The goal is a minimum direct gap of 2.71 eV for HfMoO5 (Pmn2_1), within 0.05 eV. We look for the thickness of a film with (100) faces that gives it. The runs use PBEsol in Quantum ESPRESSO. Nothing between the listed points is computed. The available settings are 3.8, 5.7, 7.7 and 9.6 Å.

First try: 5.7 Å. That gives 2.37 eV. We are below the target. To learn which way to move, we run at 7.7 Å. The result is 2.36 eV.

That made things worse. So we try 3.8 Å instead, going the other way. It gives 2.74 eV. That result falls inside the tolerance. The search ends here, with three runs in total.